# Setting the change in volume per atom of Li2Be2TeC (P4mm) by means of pressure

Runs with PBE in GPAW are used to find the pressure at which Li2Be2TeC (P4mm) reaches a change in volume per atom of -16.6 %. A deviation of up to 0.6 % is accepted. Calculations are available only at 5, 10, 15 and 20 GPa.

A first calculation at 10 GPa yields -12.9 %.

This is above the target. A second point is needed to see the trend. At 15 GPa the value is -16.6 %.

The tolerance is met. The search took two runs in total.